Which of 8 crystals of space group P6_3mc that contain selenium has an effective electron mass of 0.08 mₑ, to within 0.01 mₑ? To answer this, candidates are calculated one after another with r2SCAN, using VASP. Earlier calculations give the following values of the minimum direct gap for the candidates.

| candidate | minimum direct gap (eV) |
|---|---|
| MgHgSe2 | 0.6 |
| K6ZnSe4 | 2.1 |
| Zn3TeSe2 | 1.1 |
| Cd4HgSe5 | 0.5 |
| CdPbSeS | 1.7 |
| CdPbSe2 | 1.6 |
| MgSe | 3.3 |
| Mg3TeSe2 | 2.4 |

Among crystals of space group P6_3mc that contain selenium, earlier results indicate that a larger minimum direct gap mostly goes with a larger effective electron mass. The selection of candidates is guided accordingly.

The search started from Mg3TeSe2, for which the calculated effective electron mass is 0.22 mₑ.

As the value is too high, the search moved to a smaller minimum direct gap, taking Zn3TeSe2 (1.1 eV). The outcome was 0.13 mₑ.

The last result is too high, so a crystal with a smaller minimum direct gap was taken next: MgHgSe2, with a minimum direct gap of 0.6 eV. It gave 0.08 mₑ.

This crystal meets the requirement, and the search is accordingly closed.